We look for a density of 7.64 g/cm³, within 0.30 g/cm³, among 13 crystals of space group P-3m1. One crystal is calculated at a time. The method is PBEsol, and the program is VASP.

The table below gives the known mean atomic mass of every candidate.

```
candidate   mean atomic mass (u)
ZrCu2Bi2                     127
ZrHf5N6                       89
Ba2ZrHfSe6                   102
Cu3P                          55
CrFeSe2                       66
SrMn2Sb2                      88
AlGa2N3                       35
Mg4CdSnO6                     35
Li2ZrN2                       27
MnCoO2                        36
InAgB2C2                      45
Hf5VC4                        99
IrMo                         144
```

Candidates are chosen with one trend in mind. In earlier results for crystals of space group P-3m1, those with a higher mean atomic mass mostly show a higher density.

1. For MnCoO2, the first candidate, the density is 6.96 g/cm³.
2. The last result is too low. A higher mean atomic mass should help, so InAgB2C2 (45 u) is calculated. It gives 6.78 g/cm³.
3. The result for InAgB2C2 moved away from the target, against the rule of thumb. So the mean atomic mass is not all that counts. The search goes on. With the result too low, Cu3P is chosen for its higher mean atomic mass of 55 u. It returns 7.48 g/cm³.

This matches the target of 7.64 g/cm³ within the tolerance. The search ends with this crystal.